**Selecting from crystals that contain zinc by maximum zone-centre phonon frequency without LO shift**

Task: among 10 crystals that contain zinc, identify one whose maximum zone-centre phonon frequency without LO shift is 763 cm⁻¹ to within 20 cm⁻¹. The maximum zone-centre phonon frequency without LO shift is obtained with SevenNet-l3i5 calculations in SevenNet, one crystal at a time. The candidates and their bulk moduli, as found in earlier calculations, are given in the table.

| candidate | bulk modulus (GPa) |
|---|---|
| BaZn4Si3 (P4/mmm) | 58 |
| ZnAlAu (half-Heusler) | 85 |
| Na2MnZnO4 (P-6m2) | 60 |
| ZnGeN2 (R3m) | 157 |
| TiZn2SiO6 (P4/mmm) | 210 |
| ZnCd3F8 (Cmmm) | 82 |
| Zn3Te2Se (P6_3mc) | 47 |
| MgZn3SnO6 (R3m) | 129 |
| Ca4ZnO5 (R-3m) | 111 |
| ScZnInO4 (R3m) | 140 |

Earlier results suggest that, for crystals that contain zinc, a higher bulk modulus usually comes with a higher maximum zone-centre phonon frequency without LO shift, so we choose accordingly.

The first candidate is ZnCd3F8. Its maximum zone-centre phonon frequency without LO shift comes out at 443 cm⁻¹. The result is too low, so a crystal with a higher bulk modulus comes next: ZnGeN2, with a bulk modulus of 157 GPa. It gives 755 cm⁻¹. This is the crystal we were looking for, so the search ends here.